## A crystal with a set band gap among sheets that contain tin

This search looks for a band gap of 0.598 eV, within 0.050 eV, among 10 sheets that contain tin, calculating one candidate at a time with PBE+D3(BJ) in VASP. From earlier calculations, the candidates have the following mean nearest-neighbour distances:

```
candidate,form,mean nearest-neighbour distance (Å)
Hf2Sn2Se5S3,2 layers,2.6156
TaVSnS6,single layer,2.4394
ZnSn5O6,single layer,2.1432
PtSnSeS3,single layer,2.4452
TaSnS4,2 layers,2.4844
Ta2SnSe6,2 layers,2.6368
Sn5SeS9,2 layers,2.5868
ZrSnTe4,single layer,2.9098
GeSn3C4,single layer,1.9745
Pt3SnS8,single layer,2.4098
```

Among sheets that contain tin, earlier results link a larger mean nearest-neighbour distance to a smaller band gap in most cases. The search uses this. Candidate one is Sn5SeS9, at 1.108 eV. The value exceeds the target, which points to a larger mean nearest-neighbour distance. Ta2SnSe6, with 2.6368 Å, gives 0.000 eV. This is too low, so the next candidate has a smaller mean nearest-neighbour distance: Hf2Sn2Se5S3, at 2.6156 Å. It gives 0.721 eV. After three runs, the search stops without a result. The results and the search rule place the wanted mean nearest-neighbour distance between 2.6156 Å and 2.6368 Å. None of the untried candidates lies in this interval. The nearest value came from Hf2Sn2Se5S3: 0.721 eV.